# Finding a target band gap among crystals that contain germanium

Question: which of 13 crystals that contain germanium has a band gap of 1.73 eV, within 0.20 eV? Method: PBEsol+D3(BJ) in GPAW, one candidate per run. The geometries used here come from an earlier relaxation with PBEsol. The mean atomic mass of each candidate is already known and listed below.

\begin{tabular}{lrr}
\hline
candidate & structure & mean atomic mass (u) \\
\hline
Rb8GeSnS8 & F-43m & 62.9 \\
Si3Ge3N8 & Cc & 29.6 \\
GeO2 & P4\_12\_12 & 34.9 \\
GeSn2Pb3 & Imm2 & 155.3 \\
ZnGeN2 & Pna2\_1 & 41.5 \\
Cd2GeSnP4 & P1 & 67.5 \\
Si2GeO6 & C2 & 25.0 \\
SiGeO4 & C2/m & 27.5 \\
GeSe2 & I-42d & 76.9 \\
Ge6Se7S5 & P1 & 63.8 \\
Zn2Cu4GeSnSe8 & C2 & 75.5 \\
LiGeBO4 & I-4 & 22.1 \\
BaGeO3 & cubic perovskite & 51.6 \\
\hline
\end{tabular}

Earlier results for crystals that contain germanium show that a higher mean atomic mass mostly goes with a smaller band gap. This guides the choice of candidates. The first run is for BaGeO3. Its band gap is 0.00 eV. The result is below the target. The next candidate should have a lower mean atomic mass. LiGeBO4, at 22.1 u, gives 4.68 eV. A straight line through the last two results puts the target at a mean atomic mass of about 40.7 u. Of the candidates left, ZnGeN2 comes nearest, with 41.5 u. It gives 1.87 eV. This crystal is the match. The search took three runs.